From a pool of 9 films that contain selenium, one candidate at a time is calculated with LDA in GPAW, with the goal of finding a surface energy of 0.520 J/m² to within 0.020 J/m². Earlier calculations provide the mean nearest-neighbour distance for every candidate, as summarised in the following table.

```
candidate        crystal structure    film  mean nearest-neighbour distance (Å)
CuBiSeO(100)                P4/nmm   7.7 Å                                2.248
Pt3Se4S2(010)                   Cm   3.7 Å                                2.284
Sc2GeTe3Se(010)               Imm2   8.6 Å                                2.670
CuSe2(001)                    Pa-3   9.0 Å                                2.389
Zn3SeS2(100)                  Imm2   3.8 Å                                2.234
K2Se3(110)                  Cmc2_1  12.0 Å                                2.709
AuSe(010)                     C2/m   5.6 Å                                2.454
Zn2CdSe3(11-20)               P3m1   8.1 Å                                2.400
K2Se(111)             antifluorite   8.6 Å                                3.216
```

Previous results for films that contain selenium reveal an inverse correlation: those with a larger mean nearest-neighbour distance mostly exhibit a lower surface energy. This informs the order of evaluation.

1. The initial calculation, for CuSe2(001), returns a surface energy of 0.392 J/m².
2. With the value too low, a smaller mean nearest-neighbour distance is sought, and Zn3SeS2(100) (2.234 Å) is selected. It returns 0.507 J/m².

The target is reproduced within the tolerance, and this crystal is accordingly selected.